Problem: find the biaxial strain in the (001) plane for which the volume per atom of BaAl4PbTe8 (P422) is 36.377 Å³, within 0.200 Å³. Method: calculations with SevenNet-l3i5, carried out in SevenNet. Only the settings -3, -1.5, 0, +1.5 and +3 % are available for the runs, so the answer has to be one of these.

At 0 %, the first calculation gives 34.809 Å³. The value so far is too low. Since stretching a crystal usually gives it more volume, the next setting to try is +1.5 %, which gives 35.589 Å³.

The linear estimate from the last two runs is about +3.0 %. The closest setting we can use is +3 %, and there the result is 36.354 Å³. That result is close enough to 36.377 Å³, and the search stops after three runs.